**Determination of the isotropic strain that sets the band gap of YN (rock salt)**

Target: a band gap of 0.60 eV for YN (rock salt), within 0.01 eV. Parameter: isotropic strain. Method: r2SCAN in the unnamed code. Permitted settings for the runs: 0, +0.5, +1, +1.5, +2, +2.5 and +3 %.

The search starts at 0 %, with a result of 0.58 eV.

Run 1 was made at an extreme setting. Its result falls short of the target, which leaves the settings on one side as the only candidates. +1 % follows and yields 0.63 eV.

The linear estimate is +0.40 %. The next run is therefore at +0.5 %, and it gives 0.61 eV.

The result is within the tolerance, so no further runs are needed. Total: three runs.